Using UPET 0.3.1 and PET-MAD-S 1.6, the elastic constant C11 of 16 crystals that contain tantalum is calculated candidate by candidate until one reaches 168.8 GPa within 9.0 GPa. Here are the candidates together with their mean nearest-neighbour distance, taken from earlier calculations.

| candidate | mean nearest-neighbour distance (Å) |
|---|---|
| HfTa2CN2 (P3m1) | 2.208 |
| TaNb2P3 (I4/mmm) | 2.485 |
| HfTiTaN3 (P3m1) | 2.177 |
| TaAl5 (P6_322) | 2.784 |
| Ta4CN (P312) | 2.161 |
| Ta2Nb3C5 (P-6m2) | 2.268 |
| HfTa5C6 (P-3m1) | 2.237 |
| TaNbVN3 (P-6) | 2.063 |
| TaRuWC (P-6m2) | 2.292 |
| TaNb6N7 (R-3m) | 2.191 |
| TaMoN2 (P-3m1) | 2.203 |
| TaNb2N3 (R32) | 2.225 |
| Ta3V3GaGe (R3) | 2.541 |
| TaP (I4_1md) | 2.526 |
| Ta3V7C6 (P-62m) | 2.206 |
| Ta2Al5Cu (P4/mmm) | 2.696 |

For crystals that contain tantalum, a larger mean nearest-neighbour distance mostly goes with a lower elastic constant C11, as earlier results show. We use this to choose.

1. To start, we take TaNbVN3, which gives 463.0 GPa.
2. Too high, then. Next is Ta2Al5Cu, whose mean nearest-neighbour distance of 2.696 Å is larger, and it yields 267.1 GPa.
3. To bring the result down, the search picks a crystal with a larger mean nearest-neighbour distance: TaAl5 (2.784 Å). It gives 172.5 GPa.

This is the crystal we were looking for, so the search ends.